## Identifying which of the crystals that contain indium meets a set bulk modulus

Calculations with MACE-MPA-0 in MACE were run on one candidate at a time to find which of 16 crystals that contain indium had a bulk modulus of 168.22 GPa, within 5.00 GPa. The following values of formation energy, one per candidate, came from earlier calculations.

```
candidate           formation energy (eV/atom)
La2GaInNi8 (P-6m2)                       -0.33
In2Au2Sn (P-3m1)                         -0.17
ScGa4InN6 (P3m1)                         -0.57
Y5In3O12 (P1)                            -2.91
Al3Ga3In2N8 (P-4)                        -0.69
ScInN2 (P4/mmm)                          -0.80
Zn3In2Ni3 (Pmm2)                         -0.05
AlGa2InBi2As2 (Pm)                       -0.12
MgAlIn3CdO8 (R3m)                        -2.03
In2Au2SnSb (Amm2)                        -0.16
YAlInN3 (P3m1)                           -0.74
InCuSeS (Pmm2)                           -0.47
GaInB2N4 (Pm)                            -0.38
AlInAg2Se4 (Ama2)                        -0.50
Ga3InN4 (Cm)                             -0.35
InTlTe2 (I4/mcm)                         -0.40
```

The choice was guided by earlier results for crystals that contain indium: in most of them, a higher formation energy came with a lower bulk modulus. The first calculation, for ScGa4InN6, gave 126.89 GPa. The value was too low. The search moved to a lower formation energy with ScInN2 (-0.80 eV/atom), which gave 180.76 GPa. A straight line through the last two results put the target at a formation energy of about -0.75 eV/atom. Of the remaining candidates, YAlInN3 came nearest, with -0.74 eV/atom, and it gave 166.08 GPa. This crystal was within the tolerance of the target, and the search ended after three runs.